The density of 10 crystals with the rock-salt structure is calculated one candidate at a time, with PET-OMAD-S in UPET 0.3.1, until one comes within 0.30 g/cm³ of 6.95 g/cm³.

The mean atomic mass of each candidate is already known and is listed below.

| candidate | mean atomic mass (u) |
|---|---|
| ZnTe | 96.5 |
| HgO | 108.3 |
| TlBr | 142.1 |
| HfGe | 125.6 |
| HgTe | 164.1 |
| CsBr | 106.4 |
| HgSe | 139.8 |
| TiB | 29.3 |
| LiF | 13.0 |
| HgS | 116.3 |

In selecting candidates, use was made of the observation that crystals with the rock-salt structure with a higher mean atomic mass mostly have a higher density, according to earlier results.

1. HfGe is calculated first and gives 10.81 g/cm³.
2. To lower the result, a candidate with a lower mean atomic mass is selected: ZnTe (96.5 u), giving 7.07 g/cm³.

Its value lies within the tolerance, and it is thus the crystal sought.